## Finding the pressure at which Cs2CdSeSO6 (R3m) reaches a chosen lattice parameter a

For Cs2CdSeSO6 (R3m), the question is what pressure gives a lattice parameter a of 5.7691 Å, within 0.0050 Å. Runs at different settings were calculated in VASP 6.6.1 with LAK. No settings other than 0, 1.5, 3 and 4.5 GPa can be used in the calculations.

At 3 GPa, the first calculation gives 5.7374 Å. The current result is too low. From physics it is known that pressure usually shortens the lattice parameters. Following this, the next run used 1.5 GPa and gave 5.7686 Å. With this value inside the tolerance, the search is finished.